To find the biaxial strain in the (0001) plane that gives Li2TaNbO6 (R-3) a density of 5.80 g/cm³ (within 0.02 g/cm³), I ran a series of SevenNet-l3i5 calculations in SevenNet. Runs can be set up at -1, 0, +1 and +2 %, but not at any setting other than these.

Starting at 0 %, the calculation gives 5.77 g/cm³. So far the result is too low, and because stretching a crystal usually lowers its density, the search moves to −1 %. That run gives 5.85 g/cm³. Between the neighbouring settings −1 % and 0 % the result passes through 5.80 g/cm³, but neither run lands within tolerance, so no setting qualifies. The nearest is 0 %, giving 5.77 g/cm³. A linear estimate between the two places the target near −0.4 %.